This record asks which of 11 crystals that contain hafnium has a bulk modulus of 221.5 GPa, to within 7.0 GPa. The bulk modulus is calculated for one candidate at a time with PET-OMAD-S in UPET 0.3.1.

The candidates and their volumes per atom, as obtained in earlier calculations, are as follows:

```json
[
  {"candidate": "Hf4Si3Ge (P2/m)", "volume per atom (Å³)": 17.49},
  {"candidate": "Hf2TiNbN4 (Pmn2_1)", "volume per atom (Å³)": 10.64},
  {"candidate": "HfNb2CN2 (P3m1)", "volume per atom (Å³)": 11.01},
  {"candidate": "SrHfSb2Te2 (P4mm)", "volume per atom (Å³)": 27.49},
  {"candidate": "Hf4SiC (Imma)", "volume per atom (Å³)": 18.68},
  {"candidate": "HfTaWC3 (Imm2)", "volume per atom (Å³)": 11.05},
  {"candidate": "MgHfAl4N6 (Cm)", "volume per atom (Å³)": 11.44},
  {"candidate": "Zr3HfC4 (Pm-3m)", "volume per atom (Å³)": 12.61},
  {"candidate": "HfAlIrRu (F-43m)", "volume per atom (Å³)": 15.05},
  {"candidate": "ZrHf3Mo8 (R3m)", "volume per atom (Å³)": 17.61},
  {"candidate": "Hf3TiNi4Sn4 (P-43m)", "volume per atom (Å³)": 18.02}
]
```

Earlier results for crystals that contain hafnium show that those with a larger volume per atom mostly have a lower bulk modulus, and this guided the choice of candidates. A first calculation for HfNb2CN2 returns 264.9 GPa. With the result too high, the next choice is HfAlIrRu, which has a larger volume per atom (15.05 Å³). The calculation gives 217.6 GPa. That matches 221.5 GPa closely enough, so the search stops after two runs.